## Dependence of the volume per atom of Ti8CN3 (C222) on biaxial strain in the (001) plane

The question was at which biaxial strain in the (001) plane the volume per atom of Ti8CN3 (C222) comes to 12.750 Å³, within 0.020 Å³. We answered it with GFN1-xTB calculations in tblite. No setting other than 0, +1, +2 and +3 % is accessible to the calculations.

At 0 %, the first calculation gave 12.380 Å³. So far the result is too low. It is known that stretching a crystal usually gives it more volume. The search therefore moves to +2 %. There the value is 12.620 Å³.

A straight line through the last two runs reaches the target at about +3.1 %. The nearest available setting is +3 %, which gave 12.749 Å³. This meets the tolerance. In total, the search required three runs.